The question is which of 9 crystals that contain nitrogen has a band gap of 1.959 eV, within 0.100 eV. The band gap is calculated with r2SCAN in VASP, one candidate at a time. The crystal structures used in these calculations had previously been relaxed with PBEsol. For all candidates, the mean atomic mass is known beforehand, as shown below.

```
candidate         mean atomic mass (u)
AlIn4SbN6 (P3m1)                 57.67
ScHf2N3 (Immm)                   73.99
Zr2HfNbN4 (Cmmm)                 63.73
HfSi5N8 (I-4)                    30.78
CaLiN (Pnma)                     20.34
HfWCN (P3m1)                     97.09
YInN2 (P-4m2)                    57.94
YSc2AlN4 (R3m)                   32.73
MgGa2GeN4 (I-4)                  36.55
```

Among crystals that contain nitrogen, a higher mean atomic mass has in earlier results mostly gone with a smaller band gap, which served as a guide in choosing the next candidate.

The first candidate is ScHf2N3, whose band gap comes out as 0.000 eV. As the value is below the target, YSc2AlN4 is chosen next for its lower mean atomic mass of 32.73 u, and it gives 0.574 eV. Since the value falls short of the target, the next candidate is CaLiN, whose mean atomic mass is lower at 20.34 u. Its result is 1.926 eV. This crystal is therefore the one that was sought, and the search ended there.